Finding the number of layers at which InS (C2/m) reaches a target minimum direct gap

We look for the number of layers that brings the minimum direct gap of InS (C2/m) to 1.25 eV (tolerance 0.04 eV), using LDA in CP2K 2026.2. The geometries are those relaxed beforehand with PBE+D3(BJ). Runs are possible only at 1, 2, 3 and 5 layers.

The first run, at 1 layer, gives 2.04 eV. The first run uses the setting at one end of the range and gives a value that is too high. Only settings on one side remain, so 2 layers comes next. It gives 1.86 eV. The last step helped but did not go far enough. We push on to 3 layers, which gives 1.64 eV. The step moves toward the target but stops short, so we go further, to 5 layers, and obtain 1.22 eV. This lies within the tolerance, so the search ends after four runs.

The table below lists all runs in the order in which they were made.

| layers | minimum direct gap (eV) |
|---|---|
| 1 | 2.04 |
| 2 | 1.86 |
| 3 | 1.64 |
| 5 | 1.22 |